**Selecting a crystal by maximum zone-centre phonon frequency without LO shift from among crystals of four elements**

Among 11 crystals of four elements, we look for one whose maximum zone-centre phonon frequency without LO shift lies within 20.0 cm⁻¹ of 808.7 cm⁻¹. The calculations use SevenNet 0.13.0 at the SevenNet-0 level, one candidate at a time. Each candidate's mean nearest-neighbour distance has already been calculated. The values are summarised in the table below.

| candidate | structure | mean nearest-neighbour distance (Å) |
|---|---|---|
| Ni3PtSi3Ge | Pm | 2.3476 |
| ZrTiSn2O6 | P4/mmm | 2.1580 |
| Rb3K3Cu2O2 | P-4m2 | 2.9563 |
| Li2NbVO6 | Amm2 | 1.8484 |
| Fe2Ni2Pt3Rh | Cmmm | 2.6166 |
| Ba2NiMoO6 | Fm-3m | 2.1635 |
| CuIrWMo | Pmm2 | 2.6531 |
| Y2ScAlO6 | P-6m2 | 2.0302 |
| GeBiSbS4 | I-4m2 | 2.7265 |
| HfTi3NbN5 | R3m | 2.1604 |
| Y2ScClO4 | P4/mmm | 2.3307 |

The search draws on a trend seen in earlier results for crystals of four elements, where a larger mean nearest-neighbour distance mostly comes with a lower maximum zone-centre phonon frequency without LO shift.

1. For the first candidate, GeBiSbS4, the result is 214.1 cm⁻¹.
2. The last result is short of the target, so the search moves to Y2ScAlO6, which has a smaller mean nearest-neighbour distance (2.0302 Å). It returns 814.5 cm⁻¹.

This is the crystal the search was looking for, so it ends here.